This search goes through 11 single layers that contain chlorine to find one with an ionisation energy of 7.5 eV, within 0.1 eV. Candidates are calculated one by one with HSE06, using the unnamed code. All structures had first been relaxed with PBEsol. The properties were then calculated with another method. Before choosing, we collect what is already known. Earlier calculations provide the band gap for each candidate:

| candidate | band gap (eV) |
|---|---|
| MgNiCl4 | 4.4 |
| PdPtCl4 | 2.8 |
| CrClO | 3.5 |
| MnNiCl4 | 3.5 |
| CdNiCl4 | 4.4 |
| PdPtBr2Cl2 | 2.6 |
| PdPtBrCl3 | 2.7 |
| NiHgCl4 | 3.8 |
| CuCl2 | 2.5 |
| InClO | 4.3 |
| Pd2Pt2Br7Cl | 2.5 |

Among single layers that contain chlorine, a larger band gap mostly goes with a higher ionisation energy, as earlier results show. We use this to choose among the candidates.

First, Pd2Pt2Br7Cl is calculated. The result is an ionisation energy of 6.9 eV.

Too low. Following the rule of thumb, we pick CrClO, with a larger band gap of 3.5 eV. The result is 7.5 eV.

This matches the target of 7.5 eV within the tolerance, so this crystal is the one we are looking for.